# Screening crystals that contain lanthanum for a target formation energy

The task is to find which of 10 crystals that contain lanthanum has a formation energy of -0.6489 eV/atom, within 0.0900 eV/atom. We shall calculate the formation energy with PBEsol in VASP 6.6.1, taking one candidate after another.

Earlier calculations give the volume per atom for every candidate, as shown here.

```
candidate   structure  volume per atom (Å³)
LaLu2AlO6          R3                 12.98
NaLaSn2O6        Amm2                 13.22
Cs2NaLaBr6      Fm-3m                 37.75
LaAgO2       P6_3/mmc                 18.91
LaCuSn       P6_3/mmc                 24.06
KLaSb            Imm2                 34.77
LaTiNO2          Pmma                 12.07
LaNiCu4          Cmmm                 14.79
LaMg2NbO6       Fm-3m                 15.19
LaPt2B2C       I4/mmm                 13.22
```

A helpful pattern from earlier results on crystals that contain lanthanum is that a larger volume per atom usually comes with a higher formation energy. We follow it when choosing.

We start with LaTiNO2, whose formation energy comes out as -2.8144 eV/atom.

That is too low, so we pick a crystal with a larger volume per atom: KLaSb, whose volume per atom is 34.77 Å³. It gives -0.4941 eV/atom.

The result is above the target, so the next candidate should have a smaller volume per atom. We choose LaCuSn, with 24.06 Å³, and get -0.6071 eV/atom.

This is close enough, so this crystal is our answer after three runs.